The goal was to identify which of 16 films with (0001) faces has an ionisation energy of 7.282 eV to within 0.100 eV. For this purpose, the ionisation energy was calculated with PBE in VASP 6.6.1, one candidate after another. The table below lists the band gap of each candidate, as known from earlier calculations.

| candidate | crystal structure | film | band gap (eV) |
|---|---|---|---|
| La2Br3Cl3(0001) | – | 9 Å, Br at the surface | 3.12 |
| Si(0001) | P6_3/mmc | 12.7 Å, H-capped | 0.75 |
| LiTaO3(0001) | R-3 | 9.7 Å | 4.46 |
| MgSnO3(0001) | R-3 | 19.0 Å | 2.68 |
| YIn3O6(0001) | – | 10 Å, Y at the surface | 1.79 |
| TiNiO3(0001) | R-3 | 9.2 Å | 0.50 |
| InCu3O2(0001) | R-3m | 6.5 Å | 0.94 |
| Ti3Se4(0001) | P6_3/m | 5.3 Å | 0.18 |
| Si5Se2O8(0001) | – | 9 Å, Se at the surface | 2.38 |
| Sn(0001) | P6_3/mmc | 3.8 Å, H-capped | 0.46 |
| In2Se3(0001) | R-3c | 9.4 Å | 1.12 |
| LaCl3(0001) | P6_3/m | 8.8 Å | 3.65 |
| YAl2GaO6(0001) | – | 9 Å, Y at the surface | 1.14 |
| Rh2O3(0001) | R-3c | 14.0 Å | 0.46 |
| GeSn(0001) | R-3m | 21.5 Å, H-capped | 0.00 |
| AlGaO3(0001) | R-3 | 4.5 Å | 2.64 |

Earlier results for films with (0001) faces link a larger band gap to a higher ionisation energy in most cases, and this tendency served as a guide in choosing among them.

For the first candidate, GeSn(0001), we obtain an ionisation energy of 4.622 eV.

This is below the target, so we turned to a crystal with a larger band gap, namely MgSnO3(0001) (2.68 eV), which gives 6.121 eV.

The value falls short of the target, and we therefore selected LaCl3(0001), whose band gap of 3.65 eV is larger. Its calculation gives 7.216 eV.

The crystal thus meets the target of 7.282 eV within the tolerance and is the one the search was aimed at.